Calculations with PET-MAD-S 1.6 in UPET serve to locate the pressure at which BaCl2 (fluorite) reaches a lattice parameter a of 7.102 Å, within 0.020 Å. Only the settings 0, 2, 4 and 6 GPa were available for the runs.

The search begins at 0 GPa, with a result of 7.340 Å. The value so far is too high. Since pressure usually shortens the lattice parameters, the next setting is 4 GPa, which gives 7.100 Å. This is within the tolerance, and the search ends after two runs.